The aim is to find, among 9 crystals of space group P-4m2, one with a minimum direct gap of 2.23 eV (tolerance 0.08 eV). Candidates are calculated one by one using rSCAN in VASP 6.6.1.

Known values of mean atomic mass for all candidates:

| candidate | mean atomic mass (u) |
|---|---|
| Mg3HgS4 | 50 |
| SiSnC2 | 43 |
| GaInP2 | 62 |
| In2AsP | 84 |
| B2BiAs | 76 |
| GaInN2 | 53 |
| SiC3 | 16 |
| GaInAs2 | 84 |
| SiGe2Sn | 73 |

Among crystals of space group P-4m2, a higher mean atomic mass has mostly gone with a smaller minimum direct gap in earlier results. The search used this as a guide.

Starting with SiGe2Sn, the calculated minimum direct gap is 0.31 eV.

The value is below the target, so SiSnC2 is chosen for its lower mean atomic mass of 43 u. Its result is 2.36 eV.

Taking the last two results as points on a straight line places the target at a mean atomic mass near 45 u. With 50 u, Mg3HgS4 is the nearest remaining candidate. It gives 2.26 eV.

The search ends with this crystal, whose result is within the tolerance.